At which strain along [11-20] under uniaxial stress does the volume per atom of LaTiAl4 (P6/mmm) come to 20.01 Å³, within 0.03 Å³? I answered this with calculations using PBEsol in the unnamed plane-wave code. Only 0, +1.5, +3 and +4.5 % can be used as settings.

At 0 %, the first calculation yields 19.65 Å³. At this point the result was too low. It is known that stretching a crystal usually gives it more volume, so the next run used +3 % and gave 19.93 Å³. A straight line through the last two runs reaches the target at about +3.9 %. The nearest available setting is +4.5 %, which gives 20.08 Å³. No available setting meets the tolerance. The target of 20.01 Å³ lies between the results for +3 % and +4.5 %, which are neighbouring settings, but neither is close enough. The closer of the two is +4.5 %, with 20.08 Å³. A straight line between the two results reaches the target at about +3.8 %.